### A crystal with a chosen formation energy among crystals that contain thallium

This entry follows a search among 12 crystals that contain thallium for a formation energy of -0.1848 eV/atom, to within 0.0300 eV/atom. Each candidate was calculated in turn with PET-OMAD-S in UPET. The volume per atom of each candidate is known from earlier calculations and listed below.

| candidate | structure | volume per atom (Å³) |
|---|---|---|
| SrTl | CsCl type | 32.7 |
| AlTlPt4P3I3 | P3m1 | 21.2 |
| LuTl3 | Cu3Au type | 25.3 |
| Mg2TlHgPt2Si2 | P3m1 | 19.7 |
| TlPbBr3 | cubic perovskite | 39.2 |
| NaTlSb2Se4 | C2/m | 26.5 |
| HfAlTlP2 | P-4m2 | 24.3 |
| Zn3TlAs2P | P-6m2 | 21.1 |
| CaTl2Sn | P4/mmm | 26.5 |
| Ga2Tl2Te2SeS | Pm | 27.1 |
| AlInTl2Se4 | I-42m | 26.3 |
| CsMg2TlCl6 | P-6m2 | 26.2 |

Among crystals that contain thallium, a larger volume per atom has mostly gone with a lower formation energy in earlier results, and the search uses this.

1. First in line is CaTl2Sn. Its formation energy is -0.3431 eV/atom.
2. The value falls short, which points to a crystal with a smaller volume per atom. Next is LuTl3 (25.3 Å³), giving -0.1913 eV/atom.

That matches the target of -0.1848 eV/atom, and the search ends with this crystal.